## Searching crystals that contain scandium for a target density

Which of 14 crystals that contain scandium has a density of 6.012 g/cm³, within 0.090 g/cm³? We calculate the density one candidate at a time with PET-MAD-S 1.6+D3(BJ) in UPET. For every candidate, the mean atomic mass is already known and listed here.

| candidate | structure | mean atomic mass (u) |
|---|---|---|
| YScAl2N4 | Pmm2 | 30 |
| Sc2AlInN4 | P-4m2 | 36 |
| Sc2InN3 | P2_1/m | 41 |
| LaScSi2O7 | C2 | 32 |
| Sc2SeC | P3m1 | 45 |
| Sc2InBiTe6 | Pm | 118 |
| Sc2GaInB2N6 | C2 | 32 |
| YScGaN3 | Pmmm | 41 |
| YSc3Al2N6 | Pmm2 | 30 |
| ScAg2BiS4 | P2/m | 75 |
| ScInN2 | R-3m | 47 |
| ScGaN2 | R-3m | 36 |
| ScAl2BiO6 | R3 | 40 |
| ScBiTeSe2 | R3m | 108 |

Earlier results for crystals that contain scandium show that those with a higher mean atomic mass mostly have a higher density. We use this to guide the choice.

For Sc2GaInB2N6, the first candidate, we obtain 4.805 g/cm³. That is too low, so the next candidate should have a higher mean atomic mass: ScAg2BiS4, with 75 u. It gives 6.043 g/cm³. That is a hit: ScAg2BiS4 gives 6.043 g/cm³, close enough to 6.012 g/cm³, found after two runs.